This problem asks for the pressure that brings the lattice parameter a of MnI2 (CdI2 type) to 4.0515 Å, within 0.0200 Å. Each run is a rev-vdW-DF2 calculation in VASP. Calculations can be carried out only at the following settings: 0, 2, 4, 6 and 8 GPa.

The search begins at 0 GPa, where the result is 4.1006 Å.
It is known that pressure usually shortens the lattice parameters. As the value so far is too high, the next setting lies on the side this indicates, and the run at 4 GPa gives 3.9609 Å.
Drawing a straight line through the last two points puts the target near 1.4 GPa. The next run is therefore made at 2 GPa, the nearest available setting, and gives 4.0227 Å.
No available setting meets the target of 4.0515 Å. The neighbouring settings 0 GPa and 2 GPa bracket it, yet both results fall outside the tolerance. The nearest is 2 GPa, at 4.0227 Å, and linear interpolation between the two places the target at about 1.3 GPa.